At which pressure does the density of Al5GaAs3P3 (P3m1) reach 3.378 g/cm³, within 0.008 g/cm³? We answer this with CHGNet 0.3.0 calculations in the chgnet package. Our calculations admit no settings other than 0, 1, 2 and 4 GPa.

The search opens with a run at 0 GPa. It yields 3.284 g/cm³. The value so far is too low. Since pressure raises the density, the next run moves to 1 GPa, which gives 3.330 g/cm³. A straight line through the two latest runs meets the target near 2.0 GPa. The closest setting on offer is 2 GPa. It returns 3.373 g/cm³. This lies within the tolerance, and the search ends after three runs.